The task is to pick, from 9 films with (11-20) faces, a crystal whose surface energy is 0.272 J/m², give or take 0.050 J/m². Each candidate is calculated in turn with SevenNet-0, using SevenNet 0.13.0. Here are the candidates together with their mean nearest-neighbour distances, taken from earlier calculations.

```
candidate         crystal structure    film  mean nearest-neighbour distance (Å)
Nb2CO(11-20)                  P-6m2   4.5 Å                               2.1510
NiPd(11-20)                    R-3m   8.0 Å                               2.4860
AlInBiSb(11-20)                 R3m   4.6 Å                               2.7240
GaIn2AsP2(11-20)               P3m1   8.2 Å                               2.4786
GaBSb2(11-20)                   R3m   4.0 Å                               2.3140
MgZnO2(11-20)                   R3m   8.2 Å                               1.9413
Al2CS(11-20)                    R3m  10.4 Å                               2.0099
ZnCo3Si5(11-20)                P3m1   5.7 Å                               2.2855
Cd5Te4S(11-20)                  R3m   4.5 Å                               2.6916
```

Let us use what is already known about films with (11-20) faces. For these crystals, earlier results show that a larger mean nearest-neighbour distance mostly comes with a lower surface energy, and this helps us decide which candidate to try.

The first candidate is GaIn2AsP2(11-20). Its surface energy comes out as 0.466 J/m². The result is above the target. Moving to a larger mean nearest-neighbour distance leads to NiPd(11-20), whose mean nearest-neighbour distance is 2.4860 Å. The calculation gives 1.597 J/m². The result for NiPd(11-20) moved away from the target, against the rule of thumb. So the mean nearest-neighbour distance is not all that matters here. We continue the search. Since the value exceeds the target, the next candidate should have a larger mean nearest-neighbour distance. The calculation for AlInBiSb(11-20), whose mean nearest-neighbour distance is 2.7240 Å, gives 0.306 J/m². This falls within the tolerance, so the search is complete after three runs, and this crystal is our answer.